# Searching crystals of four elements for a chosen formation energy

We look for a crystal among 9 crystals of four elements with a formation energy of -0.496 eV/atom, to within 0.080 eV/atom. Each candidate is calculated separately, using MACE-MPA-0 in MACE. The table below lists the mean nearest-neighbour distance of every candidate, as known from earlier calculations.

```
candidate             mean nearest-neighbour distance (Å)
Na5InSe2S2 (P2_1)                                  2.6970
Gd2Al4Ga4Co (P4/mmm)                               2.7500
Sc3AlInN5 (R3m)                                    2.2176
KScSn2O6 (Amm2)                                    2.1111
RbAlSiO4 (P6_3)                                    1.8620
CaRu2PbO6 (P4/mmm)                                 2.1392
La2LuYO6 (P2_1/c)                                  2.2495
HfTiNb2O8 (Cmm2)                                   2.0348
ZrHfNbN3 (P2_1/m)                                  2.2199
```

Earlier results for crystals of four elements show that those with a larger mean nearest-neighbour distance mostly have a higher formation energy. This guides which candidate to try next.

First up is Na5InSe2S2, with a result of -1.015 eV/atom.

Since the value is too low, we pick Gd2Al4Ga4Co, whose mean nearest-neighbour distance is larger at 2.7500 Å. The calculation gives -0.445 eV/atom.

This is the crystal the search was looking for.